At which strain along [110] under uniaxial stress does the uniaxial stress of SiC (zinc blende) come to -4.5 GPa within 1.0 GPa? This was determined from a series of SevenNet-l3i5 calculations performed with SevenNet 0.13.0. Runs are available at -3, -1.5, +1.5 and +3 % and at no other settings.

Starting at +1.5 %, we obtain 4.8 GPa. The value obtained so far is too high. Since more stretching needs more tensile stress, the next run was made at -1.5 %, which gives -4.9 GPa. This meets the target within the tolerance, and the search is therefore complete. Interpolation between the calculated points suggests that exactly -4.5 GPa corresponds to approximately -1.38 %.